This memo tracks a search: for Ge2SbPO (Cm), what biaxial strain in the (100) plane brings the volume per atom to 21.305 Å³ within 0.040 Å³? Each run uses PBEsol in GPAW 26.7.0. For this study, runs are limited to -2.25, -1.5, -0.75 and 0 %, with nothing in between.

Our first run is at 0 %. It comes out at 21.779 Å³.
So far the result is too high. We know that stretching a crystal usually gives it more volume, so that points to -1.5 % as the next setting. It gives 21.294 Å³.
The search ends here, since this is within the tolerance. Total: two runs.
Exactly 21.305 Å³ would fall at about -1.466 %, going by interpolation between the runs.